The question is at what biaxial strain in the (010) plane the band gap of Al3In5N8 (C2/m) reaches 1.06 eV, to within 0.01 eV. It is answered by calculations with PBEsol in VASP 6.6.1. For reference, the available settings are -0.5, 0, +0.5 and +1 %, and no others.

First run at 0 %: 1.16 eV. The value is above the target. With only one point the direction is unknown, so we try +1 %, which gives 1.06 eV. This meets the target of 1.06 eV to within the tolerance, and the search ends.